Screening crystals that contain carbon for a chosen minimum direct gap

Which of these 13 crystals that contain carbon has a minimum direct gap of 1.99 eV? We accept anything within 0.20 eV and check candidates one by one with PBE calculations in GPAW. These calculations use structures that were relaxed with a different method, r2SCAN. To guide the choice we have the mean atomic mass for all candidates, as listed here.

```
candidate            mean atomic mass (u)
ZnCS3 (R-3c)                        34.71
CO2 (C222_1)                        14.67
CaZnC2O6 (R-3)                      22.55
Be2C (antifluorite)                 10.01
HfSi4C5 (I-4)                       35.09
MgAl2C2 (P-3m1)                     20.46
Ca4CCl4 (I4/mmm)                    34.90
SiSn3C4 (P-43m)                     54.03
CaC2 (C2/c)                         21.37
SnCN2 (R-3m)                        39.68
CO2 (P6_222)                        14.67
CaAl2C2 (P-3m1)                     23.61
Na2PdC2 (P-3m1)                     35.28
```

Earlier results give a useful rule for crystals that contain carbon: where the mean atomic mass is higher, the minimum direct gap is mostly smaller. We let this guide the choice.

Our first choice is SiSn3C4, and we get 1.75 eV. As the result falls short of the target, SnCN2, with a lower mean atomic mass of 39.68 u, is calculated next and gives 1.59 eV. That went the wrong way: SnCN2 took us away from the target. The mean atomic mass is only a rough guide. With the value below the target, Na2PdC2 is tried next for its lower mean atomic mass of 35.28 u. The result is 0.91 eV. With Na2PdC2 we actually got further from the target, which the rule of thumb didn't predict. Clearly the mean atomic mass doesn't decide everything. With the value below the target, CaAl2C2 is tried next for its lower mean atomic mass of 23.61 u. The result is 1.87 eV. This is the crystal we were looking for, so the search ends here.